Using HSE06+D3 in VASP, we look for the strain along [0001] under uniaxial stress at which Sb2TeSe2 (R-3m) reaches a minimum direct gap of 0.82 eV, allowing 0.01 eV either way. The available settings are -2, -1, 0, +1 and +2 %, and no others can be run.

Starting at +1 %, we get 0.93 eV.

That is too high, and from one run we cannot tell which way to go, so the second run is at +2 %. It gives 0.97 eV.

A linear estimate from the last two runs gives about -1.8 %. The nearest setting we can use is -2 %, and it gives 0.76 eV.

A linear estimate based on the last two runs lands at about -0.9 %. The run at the nearest setting, -1 %, gives 0.82 eV.

With 0.82 eV at -1 %, we are within range of 0.82 eV. The search needed four runs.